The search covers 11 crystals of four elements for a minimum direct gap of 0.77 eV, within 0.06 eV. Each candidate is run separately with PBE in VASP. Earlier calculations give the volume per atom of each candidate:

| candidate | volume per atom (Å³) |
|---|---|
| Ga2In4AsP5 (Pm) | 25.0 |
| Ba4MgZnAs4 (I222) | 32.1 |
| Mg3Zn4CdSe8 (Pm) | 25.6 |
| Be3Cd4Te6Se (R3m) | 29.3 |
| Al4GaInSb6 (P3m1) | 31.2 |
| Mg6TeSe2S3 (P4/mmm) | 20.4 |
| Sr2GaAgO4 (P4/mmm) | 15.8 |
| CaTi2PbO6 (I-42m) | 12.0 |
| SrZr2PbO6 (I4mm) | 14.8 |
| Ba2CaWS6 (I4/m) | 25.3 |
| Nb2VSbO10 (Pm) | 13.5 |

Among crystals of four elements, those whose volume per atom is larger have mostly shown a smaller minimum direct gap in earlier results. The search uses this as a guide. First up is SrZr2PbO6, at 3.46 eV. To come down, the next choice is Al4GaInSb6, whose volume per atom of 31.2 Å³ is larger. It gives 0.15 eV. A straight line through the two latest results reaches the target at a volume per atom of about 28.1 Å³. Next is Be3Cd4Te6Se, the closest left at 29.3 Å³, giving 0.75 eV. This crystal is the one the search was looking for.